LDA calculations in SIESTA 5.4.2 are run on 12 films with (0001) faces, one at a time, until one shows a work function of 5.03 eV within 0.06 eV.

Earlier calculations give the mean nearest-neighbour distance of each candidate:

```
candidate        crystal structure                     film  mean nearest-neighbour distance (Å)
Tl(0001)                         –  14 Å, Tl at the surface                                3.273
Co(0001)                         –  10 Å, Co at the surface                                2.368
In2Tl3(0001)                     –  14 Å, In at the surface                                3.237
Co2Cu5(0001)                     –  14 Å, Co at the surface                                2.461
Rh(0001)                       hcp                    8.7 Å                                2.625
TcW(0001)                        –    9 Å, W at the surface                                2.686
Sb(0001)                      R-3m                   14.7 Å                                2.919
Tc(0001)                         –   9 Å, Tc at the surface                                2.562
Rh2O3(0001)                   R-3c                    4.7 Å                                1.930
Ni3Sn(0001)               P6_3/mmc                    6.3 Å                                2.496
Mg3Ag3Au2(0001)                  –  10 Å, Mg at the surface                                2.807
Cu(0001)                         –  14 Å, Cu at the surface                                2.469
```

The choice follows a trend from earlier results for films with (0001) faces: where the mean nearest-neighbour distance is larger, the work function is mostly smaller.

1. The first calculation, for Mg3Ag3Au2(0001), gives a work function of 3.99 eV.
2. The value is too low. Moving to a smaller mean nearest-neighbour distance, we take Co(0001), whose mean nearest-neighbour distance is 2.368 Å, and obtain 5.01 eV.

This crystal is the one that was looked for, so the search ends after two runs.